For AlGaO3 (R3c), the aim is to find the biaxial strain in the (0001) plane at which the minimum direct gap comes to 3.82 eV, within 0.03 eV, using PBE calculations in GPAW. Relaxed structures were taken from a prior step with PBEsol. Within this work, runs are possible at -1.2, 0, +1.2 and +2.4 % and at no other settings.

The first run, at 0 %, gives 4.07 eV. The value is too high. Which way to move is not yet known from one run, so +2.4 % is tried next and gives 3.52 eV.

Drawing a straight line through the last two results puts the target at about +1.1 %, so the next run is at +1.2 %, the nearest setting available. It gives 3.83 eV. The tolerance is satisfied at this point, which concludes the search.